The in-plane stress of BiSbTe2S (R3m) depends on the biaxial strain in the (0001) plane. Runs with r2SCAN+D4 in VASP are used to find where it comes to 0.705 GPa, within 0.200 GPa. Runs can only be done at -2, -1, +1 and +2 %. Nothing in between is available.

Starting at +2 %, the calculation returns 1.517 GPa.

So far the result is too high. It is known that more stretching needs more tensile stress. This points to +1 % as the next setting, and it gives 0.786 GPa. This lies within the tolerance, and the search ends.